Finding the number of layers that gives WS2 (P6_3/mmc) a chosen electron affinity

At which number of layers does the electron affinity of WS2 (P6_3/mmc) reach 4.366 eV, within 0.020 eV? Calculations with LDA in GPAW 26.7.0 answer this. All structures were first relaxed with PBE+D3(BJ). The values were then calculated on these structures. Runs can be made at 1, 2, 3 and 5 layers only.

The search starts at 3 layers. This gives 4.307 eV. This lies below the target. To find the direction, a run at 5 layers follows. It yields 4.378 eV. This is close enough to the target. The search took two runs in all.